Finding a given band gap among crystals that contain selenium

I looked for a crystal among 9 crystals that contain selenium with a band gap of 3.64 eV within 0.07 eV, calculating one candidate at a time with HSE06 in VASP 6.6.1. Structure relaxation was done earlier, with PBEsol.

Below is the mean atomic mass of each candidate, which is already known.

```
candidate      structure  mean atomic mass (u)
ZrSe           NiAs type                  85.1
ZnHgSeSO8             Pm                  42.1
MgZnSe2             R-3m                  61.9
ZnCd3Se3S             Cm                  83.9
Au2HgSnSe3S           Cm                 122.8
Ge3Sn2Te2Se2S         Cm                  90.1
Cd5TeSe4           I-4m2                 100.6
ZnSnPbSe3           P3m1                 104.7
Sn6SeS5             Amm2                  79.3
```

Earlier results for crystals that contain selenium point to a rule that holds for most of them: a higher mean atomic mass goes with a smaller band gap. The candidates were picked on that basis.

The search begins with MgZnSe2, whose band gap is 1.24 eV. The result is below the target, so I took ZnHgSeSO8, with a lower mean atomic mass of 42.1 u. It gives 3.60 eV. That meets the target of 3.64 eV, and the search stops after two runs.